Which of 14 crystals of space group R3 has a band gap of 1.55 eV, within 0.10 eV? The band gap is calculated for one candidate at a time with PBE+D3 in CP2K 2026.2.

Earlier calculations give the mean nearest-neighbour distance of each candidate, as listed below.

| candidate | mean nearest-neighbour distance (Å) |
|---|---|
| Si3Ge3N8 | 1.77 |
| SnPbCl6 | 2.55 |
| SnPbBr6 | 2.73 |
| Ga2InBiO6 | 2.05 |
| Ba3CaMg2B3O9F3 | 1.78 |
| Lu2GaInO6 | 2.09 |
| In2GeSnO6 | 2.03 |
| ZnSnBr6 | 2.65 |
| ZnCdSn2O6 | 2.09 |
| MgIn2GeO6 | 2.00 |
| AlIn3O6 | 2.01 |
| GaIn3O6 | 2.07 |
| Al2GaInO6 | 1.92 |
| Ba3Mg2ZnB3O9F3 | 1.77 |

Among crystals of space group R3, a larger mean nearest-neighbour distance mostly goes with a smaller band gap, as earlier results show. We use this to choose among the candidates.

The first candidate is Ga2InBiO6. Its band gap comes out as 1.80 eV. This is too high, so the next candidate should have a larger mean nearest-neighbour distance. We take Lu2GaInO6, whose mean nearest-neighbour distance is 2.09 Å. It gives 2.51 eV. Against the expected tendency, Lu2GaInO6 moved the result away from the target. The mean nearest-neighbour distance alone does not determine the outcome. The search goes on. To lower the result, we choose a larger mean nearest-neighbour distance. The candidate SnPbCl6 (2.55 Å) gives 2.32 eV. To lower the result, we choose a larger mean nearest-neighbour distance. The candidate SnPbBr6 (2.73 Å) gives 1.36 eV. Linear estimate: a mean nearest-neighbour distance of about 2.69 Å. Nearest candidate left: ZnSnBr6, with 2.65 Å. Result: 1.61 eV. The result for ZnSnBr6, 1.61 eV, meets the target. In total, five runs were made.